# Searching among bismuth-doped crystals for a given substitution energy

Task: among 12 bismuth-doped crystals, find one with a substitution energy of 0.8 eV ± 0.2 eV. Each candidate is calculated separately with PET-OMAD-S in UPET.

The distance to the site's neighbours of each candidate is known from earlier calculations:

| candidate | crystal structure | defect | mean distance to neighbours (Å) |
|---|---|---|---|
| Si3Ge4Sn | Cm | Bi-doped, cell of 32 atoms | 2.7021 |
| Li2Cu2TeSe | P4mm | Bi-doped, cell of 24 atoms | 2.7669 |
| Zr4HfN4 | I4/m | Bi-doped, cell of 36 atoms | 2.4453 |
| MoN | WC type | Bi-doped, cell of 36 atoms | 2.3931 |
| Ba2CuHgS4 | P4/mmm | Bi-doped, cell of 32 atoms | 2.5579 |
| Li3Pb | Fm-3m | Bi-doped, cell of 32 atoms | 2.8561 |
| Ni3Si | Cu3Au type | Bi-doped, cell of 32 atoms | 2.5845 |
| Si3Sn | P2_1/m | Bi-doped, cell of 32 atoms | 2.7261 |
| CdPbSe2 | R-3m | Bi-doped, cell of 28 atoms | 2.9592 |
| Zr2Hf2N3 | R3m | Bi-doped, cell of 28 atoms | 2.4683 |
| Nb4Al2CN | P-3m1 | Bi-doped, cell of 32 atoms | 2.6352 |
| HfTiCN | I-4m2 | Bi-doped, cell of 32 atoms | 2.3906 |

Among bismuth-doped crystals, a larger distance to the site's neighbours has mostly gone with a lower substitution energy in earlier results, and the search uses this. Starting with Bi-doped Si3Ge4Sn, the substitution energy comes out at 1.1 eV. The value exceeds the target, so the next candidate has a larger distance to the site's neighbours. Bi-doped Si3Sn, at 2.7261 Å, gives 0.7 eV. Bi-doped Si3Sn meets the target with 0.7 eV, after two runs.